At which share of Cu replaced by Al does Cu (fcc) reach a volume per atom of 12.11 Å³, within 0.20 Å³? We settle this with PBEsol calculations done in VASP 6.6.1. We can run the calculation at 0, 25, 50, 75 and 100 %, but not at settings between these values.

The first run, at 50 %, gives 13.02 Å³. Too high, and with one run we do not know in which direction to change the setting. The second run, at 75 %, gives 14.75 Å³. That moved away from the target, so we turned around and ran 0 %, which gives 11.36 Å³. Taking a straight line through the last two runs, we expect the target near 17 %. The run at 25 %, the nearest setting available, gives 12.02 Å³. This result is inside the tolerance, so the search is complete.

The following table gives every run from this report, listed in the order in which it was done.

\begin{tabular}{lr}
\hline
share replaced (\%) & volume per atom (Å³) \\
\hline
50 & 13.02 \\
75 & 14.75 \\
0 & 11.36 \\
25 & 12.02 \\
\hline
\end{tabular}